The task is to find, among 12 crystals that contain selenium, a crystal whose band gap is 2.959 eV, to within 0.060 eV. Each candidate is calculated in turn with GLLB-SC in GPAW. The crystal structures were relaxed beforehand with PBEsol, a different method from the one used for these values. We start from the mean atomic mass, which is known for all candidates. It is listed here:

```
candidate             mean atomic mass (u)
Cd4Pb2SeS5 (P3m1)                    91.94
CdSe (zinc blende)                   95.69
Zn3CdSe4 (P-43m)                     78.05
Tl2SnSe3 (P-1)                      127.40
ZnIn2Se4 (I-4)                       87.27
ZnCd2Te2Se (P3m1)                   104.06
Pb2SeS (C2/m)                       131.36
Pb3TeSeS (P3m1)                     143.37
Zn2CdHgTe2Se2 (Pmm2)                107.11
ZnCdSeS (I2_12_12_1)                 72.21
Al2Se3 (R-3c)                        58.18
Cd2TeSe (P3m1)                      107.85
```

The choice is guided by earlier results for crystals that contain selenium. In these, a higher mean atomic mass mostly comes with a smaller band gap. For the first candidate, Pb2SeS, the band gap is 0.848 eV. As the value falls short of the target, a crystal with a lower mean atomic mass is chosen next. This is Al2Se3, at 58.18 u, and the result is 2.929 eV. Since the result lies within the tolerance of the target, this is the crystal we were searching for.